We are looking among 11 crystals that contain lead for one with a minimum direct gap of 1.778 eV, give or take 0.090 eV. Each candidate is calculated separately with HSE06 in PySCF. Before these calculations, the structures had been relaxed with PBEsol. The mean atomic mass of each candidate is already known and listed here.

| candidate | structure | mean atomic mass (u) |
|---|---|---|
| Pb3Se2S | P-3m1 | 135 |
| Pb2TeSe | P3m1 | 155 |
| PbTiO3 | Amm2 | 61 |
| Zn2Pb2Te3S | Pm | 120 |
| TiPbTeO2 | P4mm | 83 |
| TiPbSeO2 | P4mm | 73 |
| TiPbSO2 | P4mm | 64 |
| CdPb2S3 | P-3m1 | 104 |
| ZrGePb2N4 | Cm | 79 |
| PbSe | rock salt | 143 |
| Pb2TeSe | P-4m2 | 155 |

In earlier results for crystals that contain lead, the minimum direct gap was mostly smaller where the mean atomic mass was higher. This tells us which candidate to try next. The first calculation, for Pb3Se2S, gives a minimum direct gap of 0.717 eV. Too low. We move to a lower mean atomic mass and take CdPb2S3, with 104 u, which gives 1.255 eV. The linear estimate from the last two results is a mean atomic mass of about 74 u. Of those left, TiPbSeO2 is nearest at 73 u: 1.788 eV. TiPbSeO2 meets the target with 1.788 eV, after three runs.